The search covers 10 crystals of space group I-42d, looking for a mean nearest-neighbour distance of 1.8427 Å with a tolerance of 0.0200 Å. Each candidate is calculated separately with LAK in VASP 6.6.1. For all candidates, the mean atomic mass is available beforehand:

```
candidate  mean atomic mass (u)
CdSnP2                    73.27
InAgSe2                   95.16
AgBS2                     45.70
SiGe2Sn                   73.01
MgSiN2                    20.10
CdPbP2                    95.39
CdSiP2                    50.61
CdGeP2                    61.75
CdSiAs2                   72.58
LiBS2                     20.47
```

Within crystals of space group I-42d, those with a higher mean atomic mass have mostly shown a larger mean nearest-neighbour distance in earlier results, and the selection follows this rule.

1. For AgBS2, the first candidate, the result is 2.1290 Å.
2. The value is too high, which points to a lower mean atomic mass. The next candidate, MgSiN2 at 20.10 u, gives 1.8376 Å.

This crystal meets the target of 1.8427 Å, so the search ends after two runs.